The search concerns Ga2O3 (R-3): which share of Ga replaced by Sc gives a density of 4.611 g/cm³, within 0.100 g/cm³? It is carried out with MACE-MPA-0+D3(BJ) in MACE 0.3.16. Calculations are possible at 0, 25, 50, 75 and 100 % and at no other setting.

First, 100 % is tried, giving 3.711 g/cm³.
The result from the first run, made at one end of the settings, is too low. The search is thus confined to one side, and 75 % follows. The value obtained is 4.169 g/cm³.
The last two runs, joined by a straight line, point to about 51 %. At 50 %, the nearest available, 4.654 g/cm³ is obtained.
The target is reached within the tolerance, and the search is stopped.